Which of these 8 crystals that contain titanium has a formation energy of −1.67 eV/atom, give or take 0.06 eV/atom? One candidate at a time, LDA calculations in SIESTA 5.4.2 answer that. The table below lists the mean nearest-neighbour distance of each candidate, as known from earlier calculations.

```
candidate    structure  mean nearest-neighbour distance (Å)
MgTiO3            P4mm                                 1.87
Ti3Cu5IrW         Amm2                                 2.54
TiMoN2           P-3m1                                 2.12
TiTaSi2          P-6m2                                 2.63
TiNbRu2         P4/mmm                                 2.64
Ti2PdPtSiGe       Pmm2                                 2.51
Ti2MoN3           Immm                                 2.08
Hf3TiH8         I4/mmm                                 1.95
```

Earlier results for crystals that contain titanium show that those with a larger mean nearest-neighbour distance mostly have a higher formation energy, which helps guide the choice.

1. For TiTaSi2, the first candidate, the calculation gives −0.46 eV/atom.
2. Since the result is above the target, I picked TiMoN2, with a smaller mean nearest-neighbour distance of 2.12 Å, and got −1.67 eV/atom.

It falls within the tolerance, so the crystal has been found.